## MgZn2O3 (P3m1): adjusting pressure to reach a given minimum direct gap

For MgZn2O3 (P3m1) I look for the pressure that brings the minimum direct gap to 1.34 eV within 0.01 eV. The runs are rev-vdW-DF2 calculations done in CP2K. Before these calculations I relaxed the crystal structures with a different method, PBEsol. Only the settings 0, 4, 8, 12 and 16 GPa are open to calculation.

At 12 GPa the result is 1.39 eV.
That is too high, and one run does not show which way to go, so I make a second run at 4 GPa. It gives 1.29 eV.
Drawing a straight line through the two latest results, I expect the target at roughly 8.0 GPa. The nearest setting I can use is 8 GPa. It gives 1.34 eV.
This result lies close enough to 1.34 eV, and the search ends after three runs.